Question: at which strain along [1-100] under uniaxial stress does the Fermi velocity of ZnCuO2 (P3m1) reach 2.153 ×10⁵ m/s, within 0.005 ×10⁵ m/s? I answer it with r2SCAN calculations in GPAW 26.7.0. Runs are possible at -2, -1, 0, +1 and +2 % only, so I have to work with those points.

First run at +1 %: 2.200 ×10⁵ m/s.

The value is above the target, but one point is not enough to know which way to go. At 0 % I get 2.228 ×10⁵ m/s.

Drawing a straight line through the last two results, I expect the target near +2.7 %. I run the closest setting, +2 %, and get 2.156 ×10⁵ m/s.

That is within the tolerance, so I stop here after three runs.